The task is set for CaTi2O4 (Cmcm). At which strain along [010] under uniaxial stress does its transverse strain come to -0.27 %, within 0.05 %? Calculations with PET-OMat-S in UPET are used to answer this. Calculations can be carried out at -1.6, -0.8, +0.8 and +1.6 %, and at no other settings.

The search is started at -1.6 %. The result is 0.49 %. -0.8 % is chosen next. The reason is that the current value is too high and a crystal that is stretched in one direction usually shrinks across it. The run at -0.8 % gives 0.24 %. A straight line through the last two results points to about +0.83 %. The closest available setting, +0.8 %, gives -0.25 %. The tolerance is met, so no further runs are needed.

All runs described above are listed below in the order in which they were made.

| strain (%) | transverse strain (%) |
|---|---|
| -1.6 | 0.49 |
| -0.8 | 0.24 |
| 0.8 | -0.25 |